The aim here is to find the strain along [001] under uniaxial stress at which the density of Mg5ZnO6 (P2/m) reaches 4.067 g/cm³, within 0.005 g/cm³. The calculations use PBE in GPAW 26.7.0. Calculations were possible only at -3.6, -2.4, -1.2 and 0 %.

We start at 0 %, which gives 4.034 g/cm³. The value so far is too low. Since stretching a crystal usually lowers its density, the next setting should lie on the side that corrects this, so we try −2.4 %, which gives 4.096 g/cm³. Drawing a straight line through the last two results, we expect the target at about −1.3 %. The nearest setting we can use is −1.2 %. It gives 4.065 g/cm³. The result is within the tolerance, so the search is complete after three runs in total.

For reference, every run from this section is collected in the following table, in the order it was carried out.

\begin{tabular}{lr}
\hline
strain (\%) & density (g/cm³) \\
\hline
0 & 4.034 \\
-2.4 & 4.096 \\
-1.2 & 4.065 \\
\hline
\end{tabular}